We have 12 crystals of space group R3m. We want one with a maximum zone-centre phonon frequency without LO shift of 305.93 cm⁻¹, give or take 20.00 cm⁻¹. Each candidate is calculated separately with MACE-MPA-0 in MACE 0.3.16. The next table shows one known value per candidate. It is the bulk modulus, taken from earlier calculations.

```
candidate,bulk modulus (GPa)
Ti2CoCuSb2,121.0
Mg2TeS,46.4
CoPdRu2Si8,155.6
Ti2NiPtSn2,130.1
MgPbTeSe,42.1
TaNb3CO3,264.9
In5SbAs4,48.2
Zr2NiPtSn2,134.3
Zn3Cd2Se4S,50.5
HfCoSi2Ge2,119.4
CaZnO2,88.3
Sc2Hf3BC4,186.2
```

Earlier work on crystals of space group R3m gives us a hint. If the bulk modulus is higher, the maximum zone-centre phonon frequency without LO shift is mostly higher as well. We follow this hint when choosing.

We start with CaZnO2. The calculation gives 481.45 cm⁻¹.

The value lies above the target. The next candidate should have a lower bulk modulus. Mg2TeS has 46.4 GPa, and it gives 306.84 cm⁻¹.

This is the crystal we were looking for. The search stops here.